The task: find the biaxial strain in the (110) plane at which GeO2 (rutile) has an isotopically pure lattice thermal conductivity at 300 K of 33.26 W/(m K), to within 0.50 W/(m K). Each run is a PET-OMat-S+D3(BJ) calculation in UPET. Only the settings 0, +0.5, +1 and +1.5 % are available for runs.

The first run, at 0 %, gives 39.95 W/(m K). The first result, taken at an end of the range, was too high. That leaves settings on one side only, so we go on with +0.5 %, which yields 36.75 W/(m K). Draw a straight line through the last two results: it hits the target near +1.05 %. The nearest setting we can use is +1 %, and it gives 33.43 W/(m K). That meets the target: +1 % gives 33.43 W/(m K), after three runs.